## Search over share of O replaced by P for a set distance to the site's neighbours in BaSrTi2O6 (Amm2)

The target is a distance to the site's neighbours of 2.4219 Å for BaSrTi2O6 (Amm2), with a tolerance of 0.0040 Å. The setting varied is share of O replaced by P. Each run is a PET-OMat-S calculation in UPET. The settings that can be computed are 0, 4.17, 8.33 and 16.67 %.

The first run, at 4.17 %, gives 2.4122 Å. This is too low. One run does not show which way to go, so a second run is made at 0 %. It gives 2.0274 Å.

The last step went the wrong way. The next run is at 16.67 %, on the other side. It gives 2.5589 Å. The last two points, joined by a straight line, meet the target at about 12.4 %. The closest setting on offer is 8.33 %. There the value is 2.4214 Å. The result meets the target within the tolerance. No further runs are needed.